Finding the biaxial strain in its plane that gives Hf2VSe6 (single layer) a prescribed work function

The question to be answered is at which biaxial strain in its plane the work function of Hf2VSe6 (single layer) reaches 5.56 eV, within 0.01 eV. It is answered by calculations with PBE in VASP. Only a limited set of settings is available for the calculations, namely -1, -0.5, 0, +0.5 and +1 %.

The first run, at +0.5 %, gives 5.53 eV. The value falls short of the target, but one run does not show which way to go. A further run at -0.5 % is made, and 5.47 eV is obtained. The linear estimate from the last two runs is about +1.00 %. Since +1 % is the nearest available setting, it is chosen, and it gives 5.56 eV. This value is accepted, as it lies within the tolerance of the target.

The runs are collected in the following table, in the order in which they were made.

| strain (%) | work function (eV) |
|---|---|
| 0.5 | 5.53 |
| -0.5 | 5.47 |
| 1 | 5.56 |